Exercise: a search through crystals of space group P31m for a chosen band gap

Which of 8 crystals of space group P31m has a band gap of 5.45 eV, within 0.10 eV? We calculate the band gap with optB88-vdW in SIESTA 5.4.2, one candidate at a time. Before these calculations, all structures were relaxed with PBE.

We already know the mean atomic mass of all candidates. They are listed below.

| candidate | mean atomic mass (u) |
|---|---|
| AlIn5N6 | 57.09 |
| Al5GaAs6 | 54.51 |
| Ca3Zn6Bi2As3P | 79.08 |
| Ca3Zn6BiAs3P2 | 67.21 |
| AlB5N6 | 13.76 |
| Al5GaN6 | 24.06 |
| Al5GaSb6 | 77.93 |
| Al5GaP6 | 32.54 |

Earlier results tell us something useful here: among crystals of space group P31m, the band gap is mostly smaller when the mean atomic mass is higher. The choice of candidates follows this trend. First we calculate Al5GaP6 and obtain 1.71 eV. That is too low, so the next candidate should have a lower mean atomic mass: AlB5N6, with 13.76 u. It gives 5.39 eV. We are within the tolerance now, so the search stops here with this crystal after two runs.